### Looking for the right exciton binding energy among crystals of two elements

Calculations with HSE06+BSE in VASP 6.6.1 are made one candidate at a time, to find which of 9 crystals of two elements has an exciton binding energy of 0.73 eV, within 0.03 eV. Before these calculations, the crystal structures had been relaxed with HSE06. Each candidate's refractive index at 589 nm with excitons has been calculated before, and the values are listed below.

| candidate | refractive index at 589 nm, with excitons |
|---|---|
| ScN (zinc blende) | 2.642 |
| SiO2 (P6_222) | 1.548 |
| SnO2 (P6_222) | 1.892 |
| BaO2 (I4/mmm) | 1.922 |
| CO2 (I-42d) | 1.764 |
| ZrO2 (I4_1/amd) | 2.149 |
| SiO2 (P3_221) | 1.600 |
| SiO2 (I4_1/amd) | 1.762 |
| HfO2 (rutile) | 2.088 |

Previous results offer a hint for crystals of two elements: where the refractive index at 589 nm with excitons is higher, the exciton binding energy is mostly smaller.

The search starts with ScN, which gives 0.42 eV. To bring the value up, a crystal with a lower refractive index at 589 nm with excitons is chosen: ZrO2, at 2.149. It gives 0.52 eV. Since the value is below the target, BaO2 follows, its refractive index at 589 nm with excitons of 1.922 being lower. It returns 0.75 eV. That matches the target of 0.73 eV, so this crystal is the one sought.